## Finding a target minimum direct gap among sheets that contain tellurium

Calculations in GPAW 26.7.0 with PBE+D3(BJ) give the minimum direct gap of one candidate at a time. The search covers 9 sheets that contain tellurium. The target is 0.61 eV, within 0.04 eV. Below is the mean nearest-neighbour distance of each candidate, taken from earlier calculations.

```
candidate                               form  mean nearest-neighbour distance (Å)
MoTeSe                  parallel, Te over Mo                               2.5956
Sb4Te5Se                        single layer                               2.9863
GaInTeSe       turned 180°, Te over a hollow                               2.6435
Sb2TeSe2                            3 layers                               2.9050
Mo2TeSe2S                           2 layers                               2.4916
BiSbTe2Se               parallel, Te over Se                               3.0083
BiSbTe3                             3 layers                               3.0532
Ga4TeSe2S                       single layer                               2.4619
AlGaIn2Te2Se2                       2 layers                               2.5830
```

A rule from earlier results applies to sheets that contain tellurium. Those with a larger mean nearest-neighbour distance mostly have a smaller minimum direct gap. So the mean nearest-neighbour distance guides the choice.

The first candidate is Ga4TeSe2S. Its minimum direct gap comes out at 1.48 eV. Above target, so the search turns to a larger mean nearest-neighbour distance. Sb4Te5Se has 2.9863 Å and gives 0.85 eV. That is too high. So a crystal with a larger mean nearest-neighbour distance comes next: BiSbTe3, whose mean nearest-neighbour distance is 3.0532 Å. It gives 0.34 eV. The linear estimate is a mean nearest-neighbour distance of about 3.0178 Å. Nearest among the rest is BiSbTe2Se, with 3.0083 Å. Its result is 0.49 eV. Summary of the search: four runs in total, and no crystal found. Judging by the results and the guiding rule, the wanted mean nearest-neighbour distance lies between 2.9863 Å and 3.0083 Å. No untried candidate has a value in this interval. Nearest was BiSbTe2Se, with 0.49 eV.